## Which share of Cd replaced by Hg gives CdSe (wurtzite) the required lattice parameter c

HSE06 calculations in VASP 6.6.1 locate the share of Cd replaced by Hg that gives CdSe (wurtzite) a lattice parameter c of 7.0885 Å, within 0.0020 Å. We can run calculations only at 0, 16.7, 66.7 and 83.3 %.

The search begins at 83.3 %, which gives 7.1328 Å. The search opens at the extreme end of the range, and the result there is too high. That leaves settings on one side only. We run 16.7 % next and obtain 7.1006 Å.

The last step goes the right way but not far enough, so the next run moves on to 0 %. It gives 7.0885 Å. That result meets the tolerance, and the search ends after three runs.